Which of 12 crystals that contain aluminium has a Debye temperature of 256.52 K, within 4.00 K? Each candidate is calculated in turn. The calculations use GFN1-xTB in tblite. Each candidate already has a calculated volume per atom. The values are as follows.

```json
[
  {"candidate": "AlGa4As4P", "structure": "Cm", "volume per atom (Å³)": 23.198},
  {"candidate": "Al2Ga2SbAs2P", "structure": "Aem2", "volume per atom (Å³)": 23.490},
  {"candidate": "Al3As2P", "structure": "Cm", "volume per atom (Å³)": 21.488},
  {"candidate": "AlGa5As5P", "structure": "Pm", "volume per atom (Å³)": 23.405},
  {"candidate": "Al2AsP", "structure": "R3m", "volume per atom (Å³)": 21.440},
  {"candidate": "Al4SbAsP2", "structure": "I-4", "volume per atom (Å³)": 22.108},
  {"candidate": "AlGa4SbAs4", "structure": "R3m", "volume per atom (Å³)": 24.542},
  {"candidate": "Al4SbAsP2", "structure": "I-42m", "volume per atom (Å³)": 22.159},
  {"candidate": "Al2In3P5", "structure": "R3m", "volume per atom (Å³)": 24.445},
  {"candidate": "Al4SbP3", "structure": "P-43m", "volume per atom (Å³)": 22.099},
  {"candidate": "AlGa2As2P", "structure": "P1", "volume per atom (Å³)": 22.777},
  {"candidate": "Al2AsP", "structure": "Pmmm", "volume per atom (Å³)": 16.819}
]
```

Earlier results for crystals that contain aluminium show a trend. Those with a larger volume per atom mostly have a lower Debye temperature. This guides the choice. The rule applies only to crystals that contain aluminium.

The search starts with AlGa4As4P. The result is 298.04 K. The result is above the target. So a crystal with a larger volume per atom comes next: AlGa4SbAs4, at 24.542 Å³. It yields 258.84 K. That is the crystal looked for. No further candidates are needed.